Search over biaxial strain in its plane for a given ionisation energy in BiSb3Te4Se2 (single layer)

Calculations with PBE in VASP 6.6.1 serve to determine the biaxial strain in its plane at which BiSb3Te4Se2 (single layer) reaches an ionisation energy of 5.127 eV, within 0.005 eV. Calculations can be carried out only at the following settings: -0.5, 0, +0.5 and +1 %.

The search starts at +0.5 %, which gives 5.156 eV. Since the value is too high and a single run gives no direction, a second run follows at -0.5 %, giving 5.082 eV.

Using a straight line through the last two runs, the estimate is about +0.11 %. The nearest setting, 0 %, yields 5.129 eV. The search is complete, since this value is within the tolerance.

All runs described above are listed below in the order in which they were made.

```
strain (%)  ionisation energy (eV)
0.5                          5.156
-0.5                         5.082
0                            5.129
```